Finding the thickness of a film with (001) faces that gives Na3PS4 (I-43m) a desired ionisation energy

Calculations with PBE+D3(BJ) in VASP are used to determine the thickness of a film with (001) faces at which Na3PS4 (I-43m) reaches an ionisation energy of 5.731 eV, allowing a deviation of 0.010 eV. The geometries were not relaxed anew here, but taken from an earlier relaxation with PBEsol. Calculations are available only at 6.9, 10.4, 13.8 and 17.3 Å, so the answer can be given only in terms of these settings.

The first setting tried is 10.4 Å, which gives 5.762 eV. Since the result is too high and the direction of change is not yet known, a second run is carried out at 17.3 Å, which yields 5.729 eV. Since this agrees with the target of 5.731 eV within the tolerance, no further runs are needed.